The aim is to find the biaxial strain in the (001) plane at which the minimum optical phonon frequency of Sc4AlGaN6 (C2/m) reaches 77.19 cm⁻¹, to within 3.00 cm⁻¹. Calculations with PBEsol in the unnamed plane-wave code are used for this. No settings other than 0, +0.8, +1.6 and +2.4 % are available for calculation.

The search starts at +2.4 %, which gives 12.58 cm⁻¹.

The search began at one end of the range, where the value came out too low. Moving to the only side left, +0.8 % gives 65.04 cm⁻¹.

The direction is right, the step too small. A run further on, at 0 %, yields 77.87 cm⁻¹.

This is within the tolerance, so the search ends.